The target is a density of 7.81 g/cm³, within 0.30 g/cm³. The candidates are 11 crystals of four elements. One candidate at a time is calculated with PET-OMat-S in UPET 0.3.1. For each candidate, the mean atomic mass is known in advance:

| candidate | structure | mean atomic mass (u) |
|---|---|---|
| Mg2Zn3SeS4 | R3m | 45 |
| BaSrHf2O6 | Fm-3m | 68 |
| CoCu2AuP2 | Pmn2_1 | 74 |
| Al4Ga4As3P5 | Cm | 48 |
| Al3CoNiCu | Cmcm | 44 |
| SrTaNO2 | I4/mcm | 63 |
| TiTa2NbCo8 | P3m1 | 81 |
| Cd2SnTeSe2 | P3m1 | 105 |
| AgAu2PdPt2 | Amm2 | 166 |
| InFe2Co4Ge | P4/nmm | 67 |
| HfTiSi3Ge | C2 | 64 |

This search draws on earlier results for crystals of four elements. In those, the density was mostly higher when the mean atomic mass was higher. The next candidate is chosen accordingly. The search starts with Mg2Zn3SeS4. The result is 3.41 g/cm³. This is below the target. The next candidate should have a higher mean atomic mass. The choice is TiTa2NbCo8 (81 u), which gives 10.76 g/cm³. If the last two results are joined by a straight line, the target corresponds to a mean atomic mass of roughly 67 u. Among those not yet calculated, InFe2Co4Ge (67 u) is nearest, and the result is 8.84 g/cm³. The last two results, joined by a straight line, suggest a mean atomic mass of about 59 u. Among those left, SrTaNO2 (63 u) is closest, and it gives 7.88 g/cm³. This crystal meets the target of 7.81 g/cm³. The search ends here.